**Looking among crystals that contain manganese for one with a given shear modulus**

To find a crystal among 10 crystals that contain manganese with a shear modulus of 115.9 GPa (within 3.0 GPa), I calculated candidates one at a time using PET-OMat-S in UPET 0.3.1.

Here is the volume per atom for each candidate, taken from earlier calculations:

```
candidate               volume per atom (Å³)
Mn2Fe3Co (P3m1)                         10.3
Mn4SnN4 (P-43m)                         13.2
TiMn2Mo (Heusler)                       13.1
Mn2ReSn (Heusler)                       14.0
MnNi6Pt5 (P4/mmm)                       13.1
MnCoPt6 (P4mm)                          14.9
MnFeCoPd (P4mm)                         13.3
MnCu2SnSe2S2 (P-42_1m)                  22.3
Mn4Ga5Ni (P4/mmm)                       13.2
MnCo3 (Pmm2)                            10.8
```

Among crystals that contain manganese, a larger volume per atom mostly goes with a lower shear modulus, at least in earlier results. That is a useful guide here.

For TiMn2Mo, the first candidate, the calculation gives 100.3 GPa. With the last result too low, MnCo3 follows (volume per atom 10.8 Å³, which is smaller), and it gives 103.2 GPa. The value falls short, so the choice falls on Mn2Fe3Co, which has a smaller volume per atom of 10.3 Å³. It gives 116.4 GPa. With that, the search is over, since this crystal meets the target within tolerance.